This search aims to identify, among 13 crystals of three elements, one whose transverse speed of sound equals 2.31 km/s within 0.08 km/s. The transverse speed of sound of each candidate is computed individually with MACE-MPA-0 in MACE 0.3.16.

The following table gives, for each candidate, the volume per atom taken from earlier calculations.

\begin{tabular}{lrr}
\hline
candidate & structure & volume per atom (Å³) \\
\hline
MnCdS2 & R-3m & 19.4 \\
CdBi2O6 & Pmn2\_1 & 14.9 \\
Cu4PbP10 & R3m & 18.7 \\
AgInTe2 & P-4m2 & 35.1 \\
FeNi2Pt2 & R-3m & 13.4 \\
Cr2AlB & P6\_3/mmc & 11.5 \\
Fe2CoNi2 & I4mm & 11.4 \\
Mg3CdCu8 & P-4m2 & 14.6 \\
GaOs2P & P2\_1 & 14.2 \\
TaNbSe5 & C2/m & 28.3 \\
CrMo5Si2 & P-4m2 & 14.5 \\
NiCu5Sn2 & Pmm2 & 14.1 \\
TiMoN & I4\_1md & 12.2 \\
\hline
\end{tabular}

For crystals of three elements, the transverse speed of sound is mostly lower where the volume per atom is larger, according to earlier results. This relation informs the selection.

Beginning with CrMo5Si2, the calculation yields a transverse speed of sound of 3.71 km/s. To bring the result down, a candidate with a larger volume per atom is needed. The next calculation is for TaNbSe5, with a volume per atom of 28.3 Å³, and gives 1.80 km/s. Because the result lies below the target, the choice falls on a crystal with a smaller volume per atom, namely MnCdS2 (19.4 Å³). The calculated value is 2.30 km/s. With this result inside the tolerance, the search identifies this crystal as the one sought.